**ScAs (rock salt): finding the right biaxial strain in the (001) plane for a target product of resistivity and mean free path**

Here's the question. At what biaxial strain in the (001) plane does the product of resistivity and mean free path of ScAs (rock salt) reach 34.02 ×10⁻¹⁶ Ω m², within 0.30 ×10⁻¹⁶ Ω m²? We answer it with PBEsol calculations in Quantum ESPRESSO 7.5. We can't pick any setting we like. We can run at -2.4, -1.2, 0, +1.2 and +2.4 %, and only there.

First run: 0 %. Result: 37.25 ×10⁻¹⁶ Ω m².

We're above the target. Which way to move? One run can't say. So we try -2.4 %, and get 34.17 ×10⁻¹⁶ Ω m². That is close enough to 34.02 ×10⁻¹⁶ Ω m². The search is done after two runs.